### Data on FeCo9 (Amm2): pressure and the resulting density

The aim is to find the pressure at which the density of FeCo9 (Amm2) reaches 8.932 g/cm³, to within 0.030 g/cm³. The density is calculated with EAM in LAMMPS. Calculations are available only at the following settings: 0, 1.5, 3 and 6 GPa.

The first run, at 6 GPa, gives 9.003 g/cm³. As the result to date is too high, and because pressure raises the density, the search moves to 1.5 GPa. This gives 8.802 g/cm³. A linear estimate based on the last two runs gives about 4.4 GPa. Taking the nearest available setting, 3 GPa, the result is 8.870 g/cm³. Here the search finishes with no setting inside the tolerance. The results for 3 GPa and 6 GPa, which sit next to each other among the available settings, bracket the target of 8.932 g/cm³. The nearest result is that of 3 GPa, 8.870 g/cm³, and a linear estimate puts the target at about 4.4 GPa.